This brief looks among 12 films that contain manganese for one with a net spin moment per atom of 1.237 μB, with a tolerance of 0.050 μB. Runs use PBE in SIESTA 5.4.2, one candidate at a time. Known densities of states near the Fermi level from earlier calculations, one per candidate:

```
candidate         crystal structure                     film  DOS within 0.2 eV of the Fermi level (states/eV per atom)
MnNiP(010)                     Pnma                    3.4 Å                                                       0.72
NbMnN(110)                   I4_1md                    6.0 Å                                                       0.70
Mn3Sn(0001)                P6_3/mmc                    8.6 Å                                                       1.10
MnGaNi2(100)                 I4/mmm                    7.6 Å                                                       0.70
LaMn2Si2(101)                I4/mmm                    3.8 Å                                                       0.88
Mn3SbP2(001)                      –   9 Å, Sb at the surface                                                       0.64
MnCrSe2(10-10)                P-3m1                   13.2 Å                                                       0.57
MnNi2Sn(110)                Heusler                    8.6 Å                                                       0.65
MnAl2Ni(110)                 P4/mmm                    7.9 Å                                                       0.52
MnFeGe4(100)                      –   9 Å, Ge at the surface                                                       0.70
V3Mn3Se2O10(100)                  –  10 Å, Se at the surface                                                       0.37
Mn3Ge(0001)                P6_3/mmc                    8.3 Å                                                       1.13
```

Guide for the choice: in earlier results for films that contain manganese, crystals with a higher density of states near the Fermi level have mostly had a larger net spin moment per atom. Starting with MnGaNi2(100), I obtain 1.090 μB. Below the target, so the next candidate should have a higher density of states near the Fermi level. MnNiP(010), at 0.72 states/eV per atom, gives 1.178 μB. Since the value falls short, I move to a higher density of states near the Fermi level and choose LaMn2Si2(101) (0.88 states/eV per atom). The result is 1.234 μB. It matches the target of 1.237 μB, and I stop after three runs.